Among 10 crystals of the Cu3Au type that contain gold, we look for one whose elastic constant C12 equals 129.4 GPa within 3.0 GPa. GPAW calculates the elastic constant C12 at the PBEsol level for one candidate at a time. The table below lists the formation energy of each candidate from earlier calculations.

```
candidate  formation energy (eV/atom)
AuPt3                          0.0658
CrAu3                          0.1028
Cd3Au                         -0.1078
Au3Pd                         -0.0631
NiAu3                          0.0977
Ti3Au                         -0.2739
CuAu3                         -0.0179
MgAu3                         -0.4093
Ni3Au                          0.1038
LiAu3                         -0.3585
```

For crystals of the Cu3Au type that contain gold, earlier results link a higher formation energy to a higher elastic constant C12 in most cases, and the search follows this trend.

We start with Au3Pd, which gives 168.3 GPa. Above target. Next comes Ti3Au, with a lower formation energy (-0.2739 eV/atom), and the result is 132.3 GPa. The result lies within the tolerance, so this is the crystal we look for, found after two runs.